## A screen of crystals that contain tungsten for a target formation energy

We searched 9 crystals that contain tungsten for a formation energy of −0.4091 eV/atom (within 0.0200 eV/atom). The formation energy of each candidate was computed in turn with PET-OMat-S in UPET.

The mean nearest-neighbour distance of each candidate is known from earlier calculations and is listed below.

```
candidate  structure  mean nearest-neighbour distance (Å)
WMoSi4          C2/m                               2.6058
Ta3WMo2N6         P3                               2.0576
HfCoWSi2       I-4m2                               2.4645
WSi2          I4/mmm                               2.6098
NbAl6W          C2/m                               2.7035
W2MoSi6         Immm                               2.6078
W3Mo5N8         C2/m                               2.1708
Ta6W            Fmmm                               2.8214
Co2W          I4/mmm                               2.5358
```

Among crystals that contain tungsten, a larger mean nearest-neighbour distance has mostly gone together with a higher formation energy in earlier results. This trend guides which candidate we try next. Calculating WSi2 first, we find a formation energy of −0.3300 eV/atom. The value lies above the target, so we move to HfCoWSi2, whose smaller mean nearest-neighbour distance of 2.4645 Å should help. It gives −0.3184 eV/atom. The result for HfCoWSi2 moved away from the target, against the rule of thumb, so the mean nearest-neighbour distance is not all that matters here. We continue the search. Being above the target, this calls for a candidate with a smaller mean nearest-neighbour distance. W3Mo5N8, at 2.1708 Å, gives −0.4100 eV/atom. The result falls within the tolerance, so this is the crystal the search was after.